**Selection by ionisation energy within a set of films with (11-20) faces**

Using LDA in SIESTA, we calculated the ionisation energy for one candidate at a time in order to find which of 11 films with (11-20) faces reaches 4.9 eV within 0.1 eV. Prior to these calculations, all structures were relaxed with PBEsol.

The band gap of each candidate, as obtained in earlier calculations, appears in the table below.

| candidate | crystal structure | film | band gap (eV) |
|---|---|---|---|
| AlGa2N3(11-20) | P3m1 | 7.9 Å | 1.8 |
| TiSiC2(11-20) | R3m | 7.9 Å | 0.6 |
| Zn2Cd3Se2S3(11-20) | R3m | 8.1 Å | 1.9 |
| Zn2TeS(11-20) | R3m | 6.1 Å | 1.8 |
| Si3Sn(11-20) | P3m1 | 6.0 Å, H-capped | 2.0 |
| InBSbN(11-20) | R3m | 3.6 Å | 1.3 |
| In5As3P2(11-20) | R3m | 4.2 Å | 1.6 |
| AlInTeC(11-20) | R3m | 3.9 Å | 1.3 |
| Ga3In2Sb5(11-20) | R3m | 4.4 Å | 1.1 |
| MgCdSe2(11-20) | P3m1 | 6.4 Å | 2.2 |
| CaAlAs(11-20) | P3m1 | 9.9 Å | 0.3 |

Among films with (11-20) faces, earlier results show that a larger band gap generally goes with a higher ionisation energy. This trend guided the choice of candidates.

For the first candidate, Zn2Cd3Se2S3(11-20), the calculation gave 6.2 eV.

Since the value was too high, Ga3In2Sb5(11-20) was calculated next, its band gap of 1.1 eV being smaller. The result was 4.9 eV.

This crystal thus satisfies the target of 4.9 eV and concludes the search.